This search targets a bulk modulus of 216 GPa (within 6 GPa) among 11 crystals of space group P3m1. I calculate candidates one by one with PBEsol in VASP 6.6.1. Earlier calculations give the volume per atom for each candidate, as summarised below.

| candidate | volume per atom (Å³) |
|---|---|
| VSiC2 | 10.875 |
| AlGa2N3 | 11.063 |
| AlIn2SbAs2 | 28.387 |
| NbVBC | 10.280 |
| TiSi3C4 | 10.972 |
| Si2Pb | 25.930 |
| Ga2CO | 12.329 |
| Si2Sn | 24.523 |
| Si2Ge | 20.839 |
| GaInSbAs | 28.407 |
| MgZn5Se6 | 22.998 |

In earlier results for crystals of space group P3m1, candidates with a larger volume per atom mostly showed a lower bulk modulus. I choose the next candidate accordingly.

1. A first calculation for TiSi3C4 yields 204 GPa.
2. With the result below the target, I move to NbVBC, whose volume per atom of 10.280 Å³ is smaller. The calculation gives 279 GPa.
3. Too high. A crystal with a larger volume per atom comes next, namely VSiC2 at 10.875 Å³, which gives 214 GPa.

I therefore take this crystal as the one I was looking for, since its result meets the target within the tolerance. In total I made three runs.